### FeNiW4B4 (C2/m): strain normal to the plane against biaxial strain in the (100) plane

Exercise: at which biaxial strain in the (100) plane does the strain normal to the plane of FeNiW4B4 (C2/m) reach 2.463 %, within 0.200 %? We answer this with PBEsol calculations in VASP 6.6.1. Consider only -3, -1.5, +1.5 and +3 %, since runs at any other setting are not possible here.

The first run, at -1.5 %, gives 1.153 %.

The current result is too low. It is known that a crystal that is stretched in a plane usually gets thinner across it. The search therefore moves to -3 %, which gives 2.475 %. This meets the target of 2.463 % within the tolerance. The search ends after two runs.